At what thickness of a hydrogen-capped film with (10-10) faces does Si (P6_3/mmc) reach a minimum direct gap of 0.71 eV, within 0.02 eV? I addressed this with a series of PBE calculations in CP2K. Calculations can be carried out only at the following settings: 6.6, 10, 13.3 and 16.6 Å.

The initial calculation at 13.3 Å resulted in 0.77 eV. The result is too high, but one point cannot show the direction of change, so I added a run at 16.6 Å. This gave 0.70 eV. This lies within the tolerance around the target of 0.71 eV, so I ended the search after two runs.